# Matching a wanted net spin moment per atom within films that contain iron

Among 12 films that contain iron, we search for one whose net spin moment per atom is 0.78 μB within 0.06 μB. The candidates are calculated one by one with PBE, using GPAW. We start from results that are already available. Earlier calculations give the following values of density of states near the Fermi level for the candidates.

| candidate | crystal structure | film | DOS within 0.2 eV of the Fermi level (states/eV per atom) |
|---|---|---|---|
| FeCoNi(100) | I4mm | 6.2 Å | 1.01 |
| FeW2B2(100) | Immm | 7.9 Å | 0.56 |
| MnFeGe4(100) | I422 | 8.9 Å | 0.71 |
| FeNiPtMo(110) | P4mm | 7.6 Å | 0.93 |
| ZrTiFe2H2(010) | Amm2 | 6.0 Å | 0.62 |
| FeCoB2(010) | Amm2 | 4.3 Å | 0.89 |
| FeSb2(010) | – | 13 Å, Sb at the surface | 0.82 |
| Fe2TeSe(11-20) | P-6m2 | 6.0 Å | 0.86 |
| Fe2CoNi(110) | P4/mmm | 7.2 Å | 1.16 |
| FeCu3(110) | P4/mmm | 3.6 Å | 0.54 |
| FeCoB(010) | Pbcm | 7.5 Å | 0.93 |
| VFeB2(010) | Amm2 | 7.5 Å | 0.67 |

For films that contain iron, earlier calculations show that the net spin moment per atom is mostly larger where the density of states near the Fermi level is higher. We made use of this trend when choosing candidates.

Our first candidate, FeCoB2(010), gives a net spin moment per atom of 0.54 μB.

Too low, so we move to a higher density of states near the Fermi level. The candidate FeNiPtMo(110) has 0.93 states/eV per atom and gives 0.83 μB.

This is within the tolerance of the target value, so this crystal is the one we wanted and no further candidates need to be checked.